Which of the crystals that contain tantalum reaches the wanted Young's modulus

This workflow searches 9 crystals that contain tantalum for one whose Young's modulus equals 262.85 GPa to within 10.00 GPa, calculating candidates one after another with optB88-vdW in SIESTA 5.4.2.

For each candidate, the mean nearest-neighbour distance is known from previous calculations. The values are as follows.

| candidate | mean nearest-neighbour distance (Å) |
|---|---|
| SrTaO3 (cubic perovskite) | 2.19 |
| KTaO3 (cubic perovskite) | 2.17 |
| TiTaN2 (Imm2) | 2.19 |
| TaBiBr8 (P2/m) | 2.60 |
| BaTaO3 (cubic perovskite) | 2.23 |
| TaNbAs2 (Imm2) | 2.64 |
| TaPtSe4 (P-3m1) | 2.60 |
| CaTaO3 (cubic perovskite) | 2.17 |
| TaTe4 (P4/mcc) | 2.93 |

Among crystals that contain tantalum, earlier results show that those with a larger mean nearest-neighbour distance mostly have a lower Young's modulus. This guides the choice of the next candidate. Beginning with TiTaN2, the workflow obtains a Young's modulus of 477.96 GPa. Since the result lies above the target, a crystal with a larger mean nearest-neighbour distance is taken next: TaBiBr8, at 2.60 Å, which gives 23.88 GPa. The result falls short of the target, so the search moves to BaTaO3, whose mean nearest-neighbour distance of 2.23 Å is smaller. It gives 256.62 GPa. Since the result lies within the tolerance around the target of 262.85 GPa, this crystal is the one sought, and the search is complete.